A target formation energy among crystals of space group P4/nmm

Task: find, among 12 crystals of space group P4/nmm, a crystal whose formation energy is -2.927 eV/atom (tolerance 0.100 eV/atom). Method: PBE+U, program: VASP, one candidate per run. The candidates, with their known mean atomic mass:

| candidate | mean atomic mass (u) |
|---|---|
| MnCu2SiO5 | 32.23 |
| LiLuCrO4 | 42.56 |
| Ba2VO3F | 56.09 |
| Mn2AgBiO4 | 61.34 |
| Sr2VO3F | 41.88 |
| FePb2O3F | 76.75 |
| NaCo2BiO4 | 51.73 |
| EuPdRhGe2 | 101.31 |
| GdAuSbAs | 137.73 |
| Ca2FeO3F | 29.00 |
| CsLaVO4 | 55.25 |
| Ca2VO3F | 28.30 |

Among crystals of space group P4/nmm, a higher mean atomic mass has mostly gone with a higher formation energy in earlier results. The search uses this as a guide.

The search begins with NaCo2BiO4, which gives -1.419 eV/atom. Too high. Next is a crystal with a lower mean atomic mass, namely Ca2VO3F (28.30 u), which gives -3.165 eV/atom. Fitting a straight line to the last two results gives a mean atomic mass of roughly 31.49 u. Of those left, MnCu2SiO5 (32.23 u) is nearest, and its value is -1.828 eV/atom. Since the value exceeds the target, we move to a lower mean atomic mass and take Ca2FeO3F, whose mean atomic mass is 29.00 u. The result is -2.918 eV/atom. The result is within the tolerance, so this is the crystal that was looked for.